# Finding the biaxial strain in the (001) plane that gives Hf2TaNi2Si3 (Cm) a chosen volume per atom

The aim is to find the biaxial strain in the (001) plane at which the volume per atom of Hf2TaNi2Si3 (Cm) reaches 14.00 Å³, within 0.02 Å³. Calculations with PBEsol in VASP answer this. Each calculation must use one of the settings -2.4, -1.6, -0.8 and 0 %. Settings outside this list are not available.

A first calculation is made at −0.8 %. It yields 14.26 Å³.
The last result was too high. The correction follows from the fact that stretching a crystal usually gives it more volume. The next run was made at −1.6 %. This gave 14.13 Å³.
A linear estimate puts the target at roughly −2.40 %. The nearest setting, −2.4 %, gives 14.00 Å³.
The target was 14.00 Å³, and this result lies within the tolerance. The search therefore ends.